I looked for the pressure at which the density of TiB2 (P6/mmm) hits 4.67 g/cm³ (tolerance 0.01 g/cm³), using LDA in the unnamed plane-wave code. Runs are only available at -2, -1, 0, 0.9, 4.5, 9, 15, 22.5 and 30 GPa.

Starting at 0 GPa: 4.70 g/cm³.

The value is too high, and since pressure raises the density, the next run uses -2 GPa. It gives 4.67 g/cm³. That is close enough, so the search stops after two runs.